A crystal with a volume per atom of 25.566 Å³, within 0.500 Å³, is sought among 9 crystals that contain indium. One candidate at a time is calculated with r2SCAN in the unnamed plane-wave code. For all candidates, the mean atomic mass is known in advance, as listed below.

```
candidate   structure  mean atomic mass (u)
GaIn3N4            Pm                  58.8
In5As2P3         Imm2                  81.7
LiInSe2         I-42d                  69.9
GaInAg2Se4     P222_1                  89.5
Sc3InN4         P-43m                  38.2
Al3InAs4        P-43m                  61.9
Y3Mg2In         P-3m1                  71.7
NaEuInHg       P4/nmm                 122.6
La4InSi4Sn       P4/m                  90.2
```

The choice of candidates is guided by earlier results for crystals that contain indium. In these, the volume per atom is mostly larger when the mean atomic mass is higher.

Candidate 1 is NaEuInHg. Its volume per atom is 27.385 Å³.

Since the value is too high, La4InSi4Sn is taken next for its lower mean atomic mass of 90.2 u. The result is 25.635 Å³.

The result agrees with the target of 25.566 Å³ within the tolerance. This crystal is the one looked for.